### Screening crystals with the hcp structure for a target maximum zone-centre phonon frequency without LO shift

The goal is a maximum zone-centre phonon frequency without LO shift of 102.7 cm⁻¹, within 9.0 cm⁻¹. We test 11 crystals with the hcp structure one by one, using r2SCAN in the unnamed plane-wave code.

The table lists the mean nearest-neighbour distance of each candidate, taken from earlier calculations.

| candidate | mean nearest-neighbour distance (Å) |
|---|---|
| Cu | 2.530 |
| Mg | 3.150 |
| Ti | 2.871 |
| Fe | 2.381 |
| Al | 2.808 |
| Pb | 3.509 |
| Au | 2.907 |
| In | 3.308 |
| Sn | 3.338 |
| Ta | 2.887 |
| Os | 2.676 |

For crystals with the hcp structure, mean nearest-neighbour distance and maximum zone-centre phonon frequency without LO shift mostly move in opposite directions in earlier results. A larger mean nearest-neighbour distance therefore suggests a lower maximum zone-centre phonon frequency without LO shift.

For Cu, the first candidate, the maximum zone-centre phonon frequency without LO shift is 258.5 cm⁻¹. This is too high, so a crystal with a larger mean nearest-neighbour distance is next: Mg, with 3.150 Å. It gives 264.9 cm⁻¹. Mg breaks the rule of thumb. Its result lies further from the target. Other factors besides mean nearest-neighbour distance matter. The search continues. Since the value is too high, we try Pb. Its mean nearest-neighbour distance of 3.509 Å is larger. The result is 56.5 cm⁻¹. A linear estimate from the last two results points to a mean nearest-neighbour distance near 3.429 Å. The closest remaining candidate is Sn (3.338 Å). Its result is 90.6 cm⁻¹. A straight line through the last two results puts the target at a mean nearest-neighbour distance of about 3.277 Å. Of the remaining candidates, In comes nearest, at 3.308 Å. It gives 103.9 cm⁻¹. This is the crystal sought. In total, five runs were made.